# Matching a required defect formation energy within aluminium vacancies

Which of 10 aluminium vacancies has a defect formation energy of 8.478 eV, within 0.300 eV? Defect formation energy is calculated for one candidate at a time with MACE-MPA-0+D3(BJ) in MACE 0.3.16.

Values of the outward shift of the neighbours, known from earlier calculations, are:

```
candidate   crystal structure                                                                  defect  mean outward shift of neighbours (Å)
YScAlN3                  P3m1                                            Al vacancy, cell of 23 atoms                                 0.143
Al4SbAs3                 P3m1                              Al vacancy (site 1 of 4), cell of 31 atoms                                -0.209
Al5GaAs6                 Pmm2                              Al vacancy (site 3 of 3), cell of 23 atoms                                 0.172
Al3SbAsP                   Cm               Al vacancy (next to 1 As, 1 P and 2 Sb), cell of 53 atoms                                -0.270
AlN                  wurtzite  Al vacancy, −0.5% biaxial strain in the (0001) plane, cell of 35 atoms                                 0.167
AlGa3Sb4                 Amm2                                            Al vacancy, cell of 31 atoms                                -0.311
BaLaAlO4                 I4mm                                            Al vacancy, cell of 34 atoms                                 0.209
Al4Ga2As5P                 Cm                              Al vacancy (site 4 of 4), cell of 35 atoms                                -0.265
Al2CuAgSe4                I-4                              Al vacancy (site 1 of 2), cell of 31 atoms                                -0.223
LuAl3O6                    Cm                              Al vacancy (site 2 of 3), cell of 29 atoms                                 0.313
```

Trend used for selection, valid for aluminium vacancies: a larger outward shift of the neighbours usually goes with a higher defect formation energy, according to earlier results.

The search starts with the Al vacancy in Al3SbAsP, which gives 2.005 eV.

This is too low, so a crystal with a larger outward shift of the neighbours is next: the Al vacancy in Al5GaAs6, with 0.172 Å. It gives 3.568 eV.

Since the value is below the target, the Al vacancy in LuAl3O6 is chosen for its larger outward shift of the neighbours (0.313 Å). Result: 11.898 eV.

Fitting a straight line to the last two points gives an outward shift of the neighbours of about 0.255 Å. The Al vacancy in BaLaAlO4, at 0.209 Å, is the nearest match left. It yields 9.918 eV.

The search ended without a match. Based on the results so far and the rule that guided the search, the wanted crystal should have an outward shift of the neighbours between 0.172 Å and 0.209 Å. None of the untried candidates lies in that range. The closest result was that of the Al vacancy in BaLaAlO4, at 9.918 eV.